Finding the thickness of a film with (11-20) faces at which Li5NCl2 (R-3m) reaches a target minimum direct gap

The task is to bring the minimum direct gap of Li5NCl2 (R-3m) to 1.484 eV, within 0.030 eV, by changing the thickness of a film with (11-20) faces. Each run is an r2SCAN calculation in VASP 6.6.1. We can only run the calculation at 3.6, 5.4, 7.2 and 9 Å. No other settings are available.

We start at 9 Å. The result is 2.089 eV. We started at an extreme setting. The value there is too high. This leaves settings on one side only. Next comes 5.4 Å, with a result of 1.996 eV. Still not there. We continue in the same direction to 3.6 Å, which gives 1.486 eV. That is within the tolerance, so the search stops here.